The aim is to find, among 11 crystals of space group C2/m, a crystal with a band gap of 0.70 eV, allowing 0.10 eV. Calculations with r2SCAN+D3(BJ) in GPAW are done for one candidate after another.

For every candidate, the mean atomic mass is known in advance and is given in the following table.

\begin{tabular}{lr}
\hline
candidate & mean atomic mass (u) \\
\hline
Mo2SeS3 & 61 \\
BiBr3 & 112 \\
Pt3SnTe8 & 144 \\
BiSe2 & 122 \\
Ga2In4Se9 & 87 \\
Bi2IBr & 156 \\
Ga2S5 & 43 \\
Ge3As2P & 66 \\
Pt2SnS6 & 78 \\
Zn3Bi2S2Cl8 & 64 \\
HfMo2O8 & 45 \\
\hline
\end{tabular}

For crystals of space group C2/m, earlier results indicate that the band gap is mostly smaller where the mean atomic mass is higher. This relation helps in choosing which candidate to try. A first calculation on BiBr3 yields 3.05 eV. As the value is too high, the next candidate should have a higher mean atomic mass. For Bi2IBr, with 156 u, the calculation gives 0.78 eV. The search thus ends with this crystal, which matches the target of 0.70 eV within the tolerance. In total it took two runs.